This section records a search among 11 films with (11-20) faces for one with an electron affinity of 3.34 eV, within 0.10 eV. Each candidate was calculated in turn with r2SCAN+D3(BJ) in the unnamed plane-wave code.

I start from the band gaps obtained in earlier calculations, which the table below gives for each candidate.

```
candidate          crystal structure    film  band gap (eV)
Zn2BeTeSe2(11-20)               P3m1   9.9 Å           2.48
ZnCdSeS(11-20)                   R3m  12.0 Å           1.92
CaRu2O6(11-20)                 P-31m   5.2 Å           0.29
AlN(11-20)                  P6_3/mmc   5.0 Å           2.60
Al2InAsN2(11-20)                P3m1   7.0 Å           0.37
Y2ScAlO6(11-20)                P-6m2   5.3 Å           3.46
KYS2(11-20)                     R-3m  10.1 Å           2.39
Li5NCl2(11-20)                  R-3m   3.6 Å           1.41
GaInAsP(11-20)                   R3m  12.4 Å           1.38
Al2SbP(11-20)                    R3m  10.3 Å           0.74
GaInP2(11-20)                   P3m1  10.0 Å           1.68
```

For films with (11-20) faces, earlier results indicate that a larger band gap mostly goes with a smaller value of electron affinity, and I chose the candidates with this in mind.

My first calculation was for GaInAsP(11-20). The result is 3.92 eV. Too high, so I looked for a larger band gap and took ZnCdSeS(11-20) (1.92 eV). The result is 3.99 eV. Here the result for ZnCdSeS(11-20) went against the rule of thumb, away from the target. Since the band gap does not settle it, the search continues. Since the result is too high, the next candidate has a larger band gap. I chose Zn2BeTeSe2(11-20) (2.48 eV), which gives 3.31 eV. So this is the crystal that the search was meant to find, reached after three runs.